## Setting the mean nearest-neighbour distance of InP (zinc blende) by adjusting the strain along [111] under uniaxial stress

Problem: find the strain along [111] under uniaxial stress for which the mean nearest-neighbour distance of InP (zinc blende) is 2.533 Å, within 0.001 Å. Method: calculations with LDA, carried out in SIESTA. Runs are possible at -1.5, -1, -0.5 and 0 % and at no other setting.

The first run, at −1 %, gives 2.525 Å. The value so far is too low. Since stretching a crystal usually moves its atoms apart, the next setting to try is −0.5 %, which gives 2.531 Å. The result improved without reaching the target. Continuing in the same direction to 0 % yields 2.536 Å. Since −0.5 % and 0 % are neighbouring settings whose results enclose the target of 2.533 Å, and neither result falls within the tolerance, no available setting meets the target. We report −0.5 %, which comes closest with 2.531 Å. A straight line between the two results puts the target at about −0.30 %.